Which of 16 crystals that contain chlorine has an effective hole mass of 1.272 mₑ, within 0.080 mₑ? The effective hole mass is calculated with optB88-vdW in CP2K 2026.2, one candidate at a time. Earlier calculations give the following values of minimum direct gap for the candidates.

\begin{tabular}{lrr}
\hline
candidate & structure & minimum direct gap (eV) \\
\hline
Na2YAuCl6 & Fm-3m & 2.3 \\
Ti2BrN2Cl & Pmm2 & 0.6 \\
CsCdCl3 & cubic perovskite & 2.1 \\
CsSnCl3 & cubic perovskite & 1.0 \\
Ca2CdSnCl8 & P4mm & 2.3 \\
Cs2NaSbCl6 & Fm-3m & 3.2 \\
NbSbCl8 & Cmmm & 1.1 \\
GaInAsCl & R3m & 1.2 \\
KInBrCl & Amm2 & 2.2 \\
CaGeCl4 & P4/nmm & 3.3 \\
Sr2PCl & R-3m & 1.5 \\
KLiSn4Cl10 & I422 & 3.0 \\
CdGe2Cl6 & P-3m1 & 2.7 \\
TaSbCl8 & Cmmm & 1.4 \\
LiCuCl2 & P4/mmm & 1.5 \\
AlCl3 & C2/m & 5.1 \\
\hline
\end{tabular}

To choose among the candidates, we use what earlier results show for crystals that contain chlorine: a larger minimum direct gap mostly comes with a larger effective hole mass. The first candidate is KInBrCl, with an effective hole mass of 0.404 mₑ. That is below the target, so the next candidate has a larger minimum direct gap: CaGeCl4, at 3.3 eV. It gives 1.276 mₑ. The result is within the tolerance. This is the crystal we were searching for.